We want the biaxial strain in the (100) plane at which ZnCdHg2S4 (Amm2) has a volume per atom of 24.543 Å³, give or take 0.060 Å³. To find it we run Stillinger-Weber calculations with LAMMPS 22 Jul 2025. Keep in mind, though, that runs are possible at 0, +1.5, +3 and +4.5 % and nowhere in between.

The first run is at 0 %, and it comes out at 23.659 Å³. What we have so far is too low. Physics helps here: stretching a crystal usually gives it more volume. Following that, the next setting is +3 %, and it gives 24.521 Å³. This lands close enough to 24.543 Å³, so we are done after two runs.